### GaInTeSe (R3m): finding the biaxial strain in the (0001) plane that gives the wanted mean nearest-neighbour distance

At what biaxial strain in the (0001) plane does the mean nearest-neighbour distance of GaInTeSe (R3m) reach 2.662 Å, within 0.002 Å? We answer this with PBE+D3(BJ) calculations in VASP. Pick from -2.4, -1.2, 0, +1.2 and +2.4 %. Those are the only settings we can run.

At +1.2 %, the first run gives 2.655 Å. With the value too low, we look to what we know: stretching a crystal usually moves its atoms apart. This points to +2.4 %, which gives 2.663 Å. The run at +2.4 % gives 2.663 Å, which meets the target. The search took two runs.